For CrP (Pnma), the aim is a volume per atom of 11.622 Å³ within 0.020 Å³, reached by varying the biaxial strain in the (001) plane. The runs use PBEsol in Quantum ESPRESSO 7.5. Runs can be carried out at -0.75, 0, +0.75 and +1.5 %, and at no other setting.

The first run, at 0 %, gives 11.732 Å³. Physical reasoning fixes the next step. The present value is too high, and stretching a crystal usually gives it more volume, so the search continues with -0.75 %, giving 11.613 Å³.

The result therefore matches the target of 11.622 Å³ within the tolerance, and no further runs are needed. The runs, interpolated, indicate that 11.622 Å³ is met exactly at about -0.693 %.